**Finding the share of Al replaced by Ga that gives AlP (zinc blende) a target maximum zone-centre vibration frequency**

I look for the share of Al replaced by Ga at which the maximum zone-centre vibration frequency of AlP (zinc blende) comes to 435.45 cm⁻¹, within 2.00 cm⁻¹, using rSCAN in GPAW 26.7.0. I can give results for 0, 25, 50, 75 and 100 % only, since these are the settings at which runs are possible.

Starting at 0 %, I get 440.71 cm⁻¹.

At the extreme setting used first, the computed value is too high. The remaining settings lie on a single side, and 50 % is taken next. It gives 439.36 cm⁻¹.

The last step went the right way but not far enough, so I go on to 75 %. It gives 434.24 cm⁻¹.

It meets the target of 435.45 cm⁻¹ within the tolerance, so I made no further runs.

Interpolating between the runs, I estimate that exactly 435.45 cm⁻¹ lies at about 69.1 %.